We look for a crystal with a formation energy of -0.844 eV/atom, within 0.100 eV/atom, among 13 crystals that contain lanthanum. Candidates are calculated one at a time with MACE-MPA-0, using MACE.

For each candidate, the volume per atom has been calculated before. These values are collected in the table below.

| candidate | structure | volume per atom (Å³) |
|---|---|---|
| LaGa6 | Pm-3m | 29.544 |
| La2Al4Ag3Au3 | Amm2 | 20.248 |
| LaAuSn | P6_3mc | 26.394 |
| LaLu2YB16 | Pm | 10.214 |
| LaCuSO | P4/nmm | 17.083 |
| LaInPt | P-62m | 24.324 |
| La2As | I4/mmm | 28.630 |
| LaYTaNbO8 | C2 | 13.459 |
| LaNbS4 | C2/c | 23.786 |
| Ba2LaNbO6 | P4/mmm | 17.151 |
| La2TeO2 | I4/mmm | 22.236 |
| LaAlO3 | R3m | 13.749 |
| La3TaO7 | Cmcm | 15.235 |

For crystals that contain lanthanum, earlier results indicate that the formation energy is mostly higher where the volume per atom is larger. The choice of candidates follows this trend.

A first calculation for LaNbS4 gives a formation energy of -1.353 eV/atom. That is too low. A candidate with a larger volume per atom is needed, so LaAuSn (26.394 Å³) comes next and gives -0.883 eV/atom. The result lies within the tolerance, which makes this the crystal the search set out to find.